The runs below search 10 crystals that contain aluminium for one whose bulk modulus is 260.60 GPa, allowing 6.00 GPa either way. Each run covers one candidate and uses PET-OMat-S in UPET. Listed below is the volume per atom for each candidate, known from calculations carried out earlier.

```
candidate    structure  volume per atom (Å³)
ScAlBr4Cl2         P-1                 26.70
Ti3NbAl6Ni2       P2/m                 14.99
Zr2AlN        P6_3/mmc                 16.58
Ti5Al3N8          C2/m                  9.24
ScAl2RuO6           R3                 10.04
Al3As2P             Cm                 22.61
SrCaAl7Ge         P4mm                 21.62
Y2Sc3AlN6           Cm                 12.29
Al2Ni4BiSb          Pm                 15.32
AlBSbAs           Pmm2                 21.28
```

Among crystals that contain aluminium, earlier results suggest that the bulk modulus mostly falls as the volume per atom rises. The search uses this to choose the next candidate.

Y2Sc3AlN6 is calculated first, with a result of 165.69 GPa. Too low, so the next choice is Ti5Al3N8, whose volume per atom is smaller (9.24 Å³). The result is 258.87 GPa. This is the crystal that was looked for, found after two runs.